## Selection from crystals of space group P3m1 that contain sulfur by band gap

Here the question is which of 9 crystals of space group P3m1 that contain sulfur reaches a band gap of 1.29 eV within 0.06 eV, answered by calculating one candidate at a time with WC in SIESTA. For every crystal, the structure entering these calculations had first been relaxed with PBE. The table that follows gives the mean atomic mass of each candidate, known in advance.

| candidate | mean atomic mass (u) |
|---|---|
| Zn2CdSeS2 | 64.4 |
| MgZn3S4 | 43.6 |
| Zn2HgSeS2 | 79.1 |
| ZnCuSeS | 60.0 |
| InCuSeS | 72.3 |
| Mg3TeSeS | 51.9 |
| Zn2PbSeS2 | 80.2 |
| Mg3HgSeS3 | 56.1 |
| CaBe2CS | 20.4 |

Earlier results for crystals of space group P3m1 that contain sulfur show that those with a higher mean atomic mass mostly have a smaller band gap. This trend guided the choice of candidates.

For MgZn3S4, the first candidate, the result is 2.26 eV. As the value is above the target, Zn2CdSeS2 is chosen next for its higher mean atomic mass of 64.4 u, and it gives 0.57 eV. Next, Mg3HgSeS3 is chosen, since its mean atomic mass of 56.1 u lies nearest to 55.5 u, where a straight line through the last two results meets the target. It gives 1.31 eV. Hence this crystal is the one being looked for, and no further candidates need to be examined.